## Pressure and the density of BaSrPb2S6 (I-42m)

This section asks one question. What pressure gives BaSrPb2S6 (I-42m) a density of 5.288 g/cm³, within 0.020 g/cm³? Runs with PBEsol in Quantum ESPRESSO settle it. We can compute results at 0, 1, 2 and 3 GPa, and at no other setting.

First, a run at 0 GPa. It gives 4.969 g/cm³. The value so far is too low. It is known that pressure raises the density. The next run therefore used 2 GPa and gave 5.184 g/cm³. By a linear estimate from the last two runs, the target lies near 3.0 GPa. The closest setting is 3 GPa. Its result is 5.280 g/cm³. The result lies within the tolerance. No further runs are needed.